The target was a volume per atom of 10.87 Å³, within 0.01 Å³, for ScN (rock salt), to be reached by choosing the strain along [111] under uniaxial stress. The calculations were done with LDA in CP2K 2026.2. The calculations could be set up only at the following settings: -2, -1, 0, +1 and +2 %.

The search began at -2 %, which gave 10.74 Å³. At this point the result was too low. It is known that stretching a crystal usually gives it more volume, so the search moved to -1 %. This gave 10.81 Å³. From the last two runs, a linear estimate placed the target near -0.1 %. The closest setting that could be used was 0 %, where the value was 10.87 Å³. Since this lay within the tolerance, the search was complete.